Calculations with PBEsol in VASP were used to determine the pressure at which CaF2 (fluorite) attains a Debye temperature of 525.9 K, within 3.0 K. Only the settings 0, 4, 8 and 16 GPa are accessible in the present set of runs.

Starting from 0 GPa, we obtain 504.3 K. 8 GPa was tried next, because the first run, made at the end of the range of settings, gave a value that was too low and left candidates on one side only. It gave 538.6 K. From a straight line through the two most recent points, the target lies at roughly 5.0 GPa. At 4 GPa, the closest setting available, we obtain 524.1 K. Since this result is within the tolerance, no further runs were needed. In total, the search took three runs.